The aim is to find the biaxial strain in the (001) plane at which YSc2N3 (I4/mmm) has a volume per atom of 12.73 Å³, to within 0.02 Å³. Calculations were carried out with PBEsol in Quantum ESPRESSO. Calculations are available only at 0, +0.8, +1.6 and +2.4 %.

Starting at 0 %, the calculation returns 12.29 Å³. So far the value is too low. It is known that stretching a crystal usually gives it more volume. The search therefore continues with +0.8 %, and the result is 12.44 Å³.

According to a straight line through the last two values, the target should be met at roughly +2.35 %. The run at +2.4 %, the nearest setting available, gives 12.74 Å³. This agrees with the target of 12.73 Å³ within the tolerance, and the search ends after three runs.

All of the runs discussed so far are collected in the table below, in chronological order.

```
strain (%)  volume per atom (Å³)
0                          12.29
0.8                        12.44
2.4                        12.74
```